The search concerns 9 crystals of space group I-4 that contain sulfur. The aim is to find one with a density of 5.6 g/cm³ ± 0.1 g/cm³, calculating the candidates one at a time with r2SCAN in the unnamed plane-wave code.

Listed below is the mean atomic mass, already available, for each candidate.

| candidate | mean atomic mass (u) |
|---|---|
| Cu2HgSnS4 | 71.83 |
| Li2CdSiS4 | 35.33 |
| Li2InBS4 | 33.47 |
| Li2BeSnS4 | 33.73 |
| In2CuAuS4 | 77.30 |
| CdCu2SiS4 | 49.48 |
| ZnAg2SnS4 | 66.01 |
| InCu2BS4 | 47.62 |
| MgZnGaAgS4 | 49.44 |

In earlier results for crystals of space group I-4 that contain sulfur, the mean atomic mass and the density mostly rise together: a higher mean atomic mass comes with a higher density. The search uses this.

For the first candidate, Li2InBS4, the calculated density is 3.0 g/cm³.

The value lies below the target. Next comes Cu2HgSnS4, which has a higher mean atomic mass, namely 71.83 u, and gives 5.6 g/cm³.

The target was 5.6 g/cm³. This crystal meets it within the tolerance, so the search stops here.